Which of 8 films with (11-20) faces that contain bromine has an ionisation energy of 4.638 eV, within 0.080 eV? Each candidate is calculated in turn. The calculations use HSE06 in VASP. The geometries were not relaxed in these runs. They had been relaxed with PBEsol before.

Earlier calculations supply the band gap. The table gives it for every candidate.

```
candidate         crystal structure    film  band gap (eV)
Cd2AsBr(11-20)                 P3m1   4.4 Å            2.7
Li2BrCl(11-20)                 P3m1  16.0 Å            6.5
KSn2AsBr2(11-20)              P-6m2   6.3 Å            0.6
Na3I2Br(11-20)                P-6m2   8.6 Å            4.6
Tl2BrCl(11-20)                 R-3m   9.1 Å            3.7
CaCdAsBr(11-20)               P-6m2   9.6 Å            2.2
LiCuBrCl(11-20)                P3m1   5.8 Å            4.2
Sn2SbBr(11-20)                P-6m2   4.3 Å            0.7
```

The candidates are films with (11-20) faces that contain bromine. For such films with (11-20) faces that contain bromine, earlier results link a larger band gap with a higher ionisation energy in most cases. The choice relies on this link. The search starts with Cd2AsBr(11-20). The result is 5.964 eV. The result is too high. Next comes KSn2AsBr2(11-20), with a smaller band gap of 0.6 eV. Its value is 4.662 eV. This is the crystal sought. The search is complete.